**Selecting one of the crystals that contain lutetium by band gap**

This section searches 10 crystals that contain lutetium for one with a band gap of 6.6 eV within 0.1 eV. Each candidate's band gap is calculated in turn with HSE06, using VASP. The geometries used here are not relaxed with the same method as the properties. They come from an earlier relaxation with r2SCAN. The search is guided by the mean atomic mass, which is already known for all candidates:

| candidate | mean atomic mass (u) |
|---|---|
| Lu2TaNbO8 (P2) | 62.6 |
| LuPb2AsO6 (P4/mmm) | 76.0 |
| LuVO4 (I4_1/amd) | 48.3 |
| Rb2LiLuCl6 (R-3m) | 56.6 |
| La2LuTaO7 (Cmmm) | 67.8 |
| LaLu5Al2O12 (Cm) | 63.0 |
| LuYO3 (Pnma) | 62.4 |
| LaLu2YO6 (P4/mmm) | 67.4 |
| LuYSi2O7 (C2/m) | 39.3 |
| LaLu2AlO6 (Pmn2_1) | 61.2 |

For crystals that contain lutetium, previous results indicate that the band gap is mostly smaller where the mean atomic mass is higher, and the search makes use of this. First to be calculated is La2LuTaO7, with a band gap of 4.4 eV. Since the result is below the target, Rb2LiLuCl6 is chosen next for its lower mean atomic mass of 56.6 u. Its result is 6.6 eV. The result is within tolerance of the target, which identifies this as the crystal sought.